The aim is to find the biaxial strain in the (001) plane at which the in-plane stress of Ti2N (I4_1/amd) reaches 3.413 GPa, within 0.600 GPa. Calculations with PET-MAD-S 1.6 in UPET 0.3.1 are used. Results can be obtained for -1.6, -0.8, +0.8 and +1.6 %, but not for intermediate or other settings.

Starting at -0.8 %, the result is -3.332 GPa. As the value is too low and more stretching needs more tensile stress, the next run uses +0.8 %. The result is 3.086 GPa. This is within tolerance of the target, 3.413 GPa, and the search ends after two runs.